Worked exercise: from a list of 11 crystals of 5 elements, identify one with a minimum direct gap of 1.2 eV, give or take 0.1 eV. The calculations use PBEsol in Quantum ESPRESSO 7.5 and are done one by one. We begin with the mean nearest-neighbour distance of each candidate, known from previous calculations and set out below.

<table>
<tr><th>candidate</th><th>mean nearest-neighbour distance (Å)</th></tr>
<tr><td>BaNaTiBiO6 (F-43m)</td><td>2.15</td></tr>
<tr><td>BaSrHfTiO6 (Pmm2)</td><td>2.11</td></tr>
<tr><td>KSrSiO3F (P-6m2)</td><td>1.96</td></tr>
<tr><td>LiNbAlBiO6 (Pm)</td><td>1.93</td></tr>
<tr><td>SrCaZrTiO6 (Pmm2)</td><td>2.03</td></tr>
<tr><td>ZrHfSiGeO8 (I-4m2)</td><td>1.76</td></tr>
<tr><td>BaNaHfBiO6 (F-43m)</td><td>2.23</td></tr>
<tr><td>Al3GaIn2As3P3 (Cm)</td><td>2.41</td></tr>
<tr><td>CaZrTiPbO6 (Pm)</td><td>2.01</td></tr>
<tr><td>SrHfSnPbO6 (P4/mmm)</td><td>2.21</td></tr>
<tr><td>Ba3TaGa3Si2O14 (P321)</td><td>1.86</td></tr>
</table>

Earlier results for crystals of 5 elements show that those with a larger mean nearest-neighbour distance mostly have a smaller minimum direct gap. We use this to guide the choice.

Take SrCaZrTiO6 first. Its calculated minimum direct gap is 2.9 eV. That is too high, so we turn to a crystal with a larger mean nearest-neighbour distance: SrHfSnPbO6, whose mean nearest-neighbour distance is 2.21 Å. It gives 2.5 eV. To bring the value down, we move to Al3GaIn2As3P3, whose mean nearest-neighbour distance of 2.41 Å is larger. Its result is 1.2 eV. This is the crystal we were looking for, so the search ends here.